### Finding the strain along [001] under uniaxial stress at which InTe (rock salt) reaches the wanted volume per atom

The question was what strain along [001] under uniaxial stress brings the volume per atom of InTe (rock salt) to 29.72 Å³, give or take 0.03 Å³. I searched for the answer with PBE+D3(BJ) in CP2K 2026.2. Any run I do has to be at one of -3, -2, -1 and 0 %, as no other settings are possible.

My first run, at 0 %, gave 29.89 Å³. The last result was too high, and since stretching a crystal usually gives it more volume, -1 % was the sensible next setting. That run gave 29.71 Å³. Close enough to the target, so I stopped here. Interpolating between the runs, exactly 29.72 Å³ would be reached at about -0.94 %.